At what strain along [001] under uniaxial stress does the mean nearest-neighbour distance of Si2GeSn (P-4m2) reach 2.438 Å within 0.001 Å? Runs with LDA in CP2K 2026.2 settle this. Calculations are available only at -3, -2, -1 and 0 %, so the answer must be chosen from these settings.

Starting at 0 % gives 2.441 Å. It is known that stretching a crystal usually moves its atoms apart. The present value is too high, so the search moves to -1 % and obtains 2.438 Å. This agrees with the target of 2.438 Å within the tolerance, so the search ends after two runs.